## Which share of Hf replaced by W sets the formation energy of HfO2 (P2_1/c) to a given value

For HfO2 (P2_1/c), I searched for the share of Hf replaced by W that gives a formation energy of −2.476 eV/atom within 0.090 eV/atom, using PBE in the unnamed plane-wave code. The setting can only take the values 0, 25, 50, 75 and 100 %.

The initial calculation at 0 % gives −3.461 eV/atom. Result of the first run is too low, and it was taken at the outermost setting. The search therefore continues on the only side left, with 50 %, giving −2.460 eV/atom. That is within the tolerance of the target, so the search stops here after two runs. If exactly −2.476 eV/atom is wanted, interpolating the runs gives roughly 49.2 %.